## Volume per atom of Sc3InN4 (Cmmm) as a function of biaxial strain in the (001) plane

The biaxial strain in the (001) plane required for Sc3InN4 (Cmmm) to have a volume per atom of 11.71 Å³, within a tolerance of 0.04 Å³, is found through a series of PBEsol calculations in the unnamed code. Runs can be carried out at -2.4, -1.2, 0, +1.2 and +2.4 %, and at no other setting.

Starting at 0 %, the calculation returns 11.51 Å³. It is known that stretching a crystal usually gives it more volume. As the result so far is too low, the search moves to +1.2 %, where the value is 11.72 Å³.

This value lies within the tolerance of the target, so the search stops here. Interpolation between the runs places a value of exactly 11.71 Å³ at about +1.14 %.